The question considered here is the biaxial strain in the (001) plane at which TiSnPb2O6 (P2_1/c) attains a minimum direct gap of 1.593 eV, with a tolerance of 0.005 eV. Calculations with PBEsol, carried out in the unnamed plane-wave code, are used to answer it. Calculations are available only at -1.5, 0, +1.5 and +3 %.

The search begins at 0 %, where the result is 1.526 eV.

The value lies below the target, but with only one point the direction in which to proceed is undetermined. A run at +3 % gives 1.590 eV.

The result meets the target of 1.593 eV within the tolerance, so the search stops after two runs.